Aim of this experiment: find the isotropic strain that brings the energy above the undeformed crystal of Cu3N (Pm-3m) to 54 meV/atom (tolerance 3 meV/atom). Method: LDA, as implemented in the unnamed plane-wave code. For this question, only the settings -3, -2.4, -1.8, -1.2 and −0.6 % are open to us in the runs.

At −0.6 %, the first calculation gives 2 meV/atom. Known from physics: the energy rises as the crystal is deformed further. With the current value too low, the search moves to −1.2 % and obtains 8 meV/atom. The last change helped but did not go far enough. Going on to −1.8 % gives 19 meV/atom. The direction was right, but the step was too short. The next run is at −3 %, further on. It gives 54 meV/atom. That is close enough to the target, and no further run is needed.

The following table summarises the runs in the sequence in which they were performed.

| strain (%) | energy above the undeformed crystal (meV/atom) |
|---|---|
| −0.6 | 2 |
| −1.2 | 8 |
| −1.8 | 19 |
| −3 | 54 |